### CoSn2 (I4/mcm): matching a target lattice parameter a through the share of Sn replaced by Pb

Our goal was a lattice parameter a of 6.42 Å, within 0.02 Å, for CoSn2 (I4/mcm). The question was which share of Sn replaced by Pb gave this, and we found out by calculation with HSE06 in the unnamed plane-wave code. We restricted ourselves to 0, 25, 50, 75 and 100 %, because no calculations could be carried out at any other setting.

As a starting point we chose 100 %. The result was 6.59 Å. We had started at one end of the range, and the result there was already too high. Because no setting lay further out on that side, the search could only continue in the other direction. The next run used 75 % and returned 6.51 Å.

A linear estimate from the last two runs put the target near 47 %. We used 50 %, the closest setting we could take, and obtained 6.42 Å. Since this was close enough to the target of 6.42 Å, no further runs were needed.